# Volume per atom of crystals of two elements: selection of a candidate

Which of 9 crystals of two elements has a volume per atom of 12.3 Å³, within 0.7 Å³? Candidates are calculated one at a time with PBEsol+D4 in VASP 6.6.1. For all candidates the mean atomic mass is known in advance. The values are:

\begin{tabular}{lrr}
\hline
candidate & structure & mean atomic mass (u) \\
\hline
HfO2 & fluorite & 70.16 \\
ZnS & wurtzite & 48.72 \\
Ba2Os & I4/mmm & 154.96 \\
AlRh & CsCl type & 64.95 \\
GaN & zinc blende & 41.87 \\
PbO2 & fluorite & 79.73 \\
CdS & rock salt & 72.23 \\
LiH & rock salt & 3.97 \\
Bi2Se3 & R-3m & 130.97 \\
\hline
\end{tabular}

The choice was guided by earlier results for crystals of two elements, in which a higher mean atomic mass mostly comes with a larger volume per atom.

1. The search begins with HfO2, which gives 10.5 Å³.
2. The result is too low, so a crystal with a higher mean atomic mass is chosen next: PbO2, with 79.73 u. It gives 12.5 Å³.

This crystal is therefore the one that was looked for.